The aim is to find the biaxial strain in the (0001) plane at which Al2O3 (R-3c) has a density of 4.09 g/cm³, within 0.01 g/cm³. The runs use MACE-MPA-0 in MACE 0.3.16. The possible settings are -3.6, -2.4, -1.2 and 0 %. Values between them were not calculated.

The search starts at 0 %. This gives 3.88 g/cm³. The result so far was too low. Since stretching a crystal usually lowers its density, the next run used -1.2 %. It gave 3.95 g/cm³. A linear estimate from the last two runs puts the target near -3.6 %. The closest setting is -3.6 %, which gives 4.09 g/cm³. This is close enough to the target. The search took three runs in all.